The question was at which pressure the lattice parameter b of Ni2AsP (C2/m) would reach 3.476 Å, within 0.002 Å, and we answered it with PBEsol calculations in SIESTA 5.4.2. Only the settings 0, 2, 4, 6 and 8 GPa are admissible for the calculations.

To begin with we ran at 0 GPa, and the result was 3.499 Å. Since pressure usually shortens the lattice parameters, and our value was too high, we went to 4 GPa next. It came out at 3.477 Å. That landed within the tolerance, which ended the search.